### Adjustment of pressure to reach a set lattice parameter c for Al3Ga2P5 (I-4m2)

The question was at which pressure the lattice parameter c of Al3Ga2P5 (I-4m2) would be 27.1804 Å, with a tolerance of 0.0300 Å. It was answered by runs with PBE in Quantum ESPRESSO 7.5. At no setting other than 0, 1.5, 3, 4.5 and 6 GPa was a run possible.

The search began at 0 GPa, where the calculation gave 27.4962 Å.
The result up to this point was too high. Because pressure usually shortens the lattice parameters, the setting was changed to 1.5 GPa. This gave 27.3301 Å.
A linear estimate from the last two runs gave about 2.9 GPa, and the calculation was therefore made at 3 GPa, the nearest setting, yielding 27.1755 Å.
The target of 27.1804 Å was thereby met within the tolerance, and the search ended after three runs.